Choice of a crystal among crystals of space group P3m1 that contain sulfur by band gap

The task is to find, among 10 crystals of space group P3m1 that contain sulfur, one with a band gap of 0.246 eV within 0.060 eV. Candidates are calculated one by one with WC in Elk 10.4.9. All structures come from an earlier relaxation with PBE.

Known values of the mean atomic mass for all candidates:

| candidate | mean atomic mass (u) |
|---|---|
| Cd2HgSeS2 | 94.75 |
| Cd2Hg2SeS3 | 100.14 |
| MgCdS2 | 50.21 |
| Cd2SeS | 83.96 |
| ZnCd2SeS2 | 72.22 |
| ZnCdSeS | 72.21 |
| CdZnS2 | 60.48 |
| CdHgSeS | 106.01 |
| MgCdSeS | 61.94 |
| Cd2HgS3 | 86.93 |

The search is guided by a trend seen in earlier results for crystals of space group P3m1 that contain sulfur: where the mean atomic mass is higher, the band gap is mostly smaller.

For the first candidate, Cd2Hg2SeS3, the band gap comes out as 0.000 eV. Since the value lies below the target, Cd2HgS3 is chosen next for its lower mean atomic mass of 86.93 u. It yields 0.223 eV. Its result meets the target of 0.246 eV within the tolerance, and the search among the crystals ends.